Runs with PBEsol in Quantum ESPRESSO 7.5 determine at which biaxial strain in the (0001) plane the volume per atom of Fe3RuSi4 (R3) equals 11.364 Å³, within 0.020 Å³. Our setup supports runs at -1, -0.5, 0, +0.5 and +1 % only.

Starting at -1 %, the calculation gives 11.130 Å³. Because stretching a crystal usually gives it more volume, a result that is too low points to 0 % as the next setting. That run gives 11.283 Å³. A straight line through the last two runs reaches the target at about +0.53 %. The nearest available setting is +0.5 %, which gives 11.361 Å³. This value falls within the tolerance, and the search concludes.